### Screening crystals of three elements for a wanted band gap

Which of these 10 crystals of three elements has a band gap of 3.24 eV, to within 0.20 eV? We work through them one at a time with PBE0+D3(BJ) in the unnamed plane-wave code. The crystal structures were relaxed beforehand with PBE, not with the method used for these values. For every candidate we already know the mean atomic mass. It is listed below.

| candidate | structure | mean atomic mass (u) |
|---|---|---|
| SiGeO4 | P2_1/c | 27.5 |
| TaVO5 | Pmn2_1 | 44.6 |
| LiInSe2 | I-42d | 69.9 |
| ZnHgO2 | P3m1 | 74.5 |
| YAlO3 | cubic perovskite | 32.8 |
| Zn5SeS4 | R3m | 53.4 |
| In3Sb2As | P3m1 | 110.5 |
| Cd5SeS4 | R3m | 76.9 |
| MgZn3O4 | P3m1 | 35.6 |
| ZnSnO3 | C2/m | 46.4 |

Among crystals of three elements, a higher mean atomic mass mostly goes with a smaller band gap, according to earlier results. This tells us where to look first.

We start with ZnHgO2, which gives 1.02 eV.

Too low. The next candidate is TaVO5, with a lower mean atomic mass of 44.6 u, and it gives 3.95 eV.

A linear estimate from the last two results points to a mean atomic mass of about 51.8 u. The closest remaining candidate is Zn5SeS4, at 53.4 u. It gives 3.26 eV.

This is close enough to the target of 3.24 eV, and the search ends with this crystal after three runs.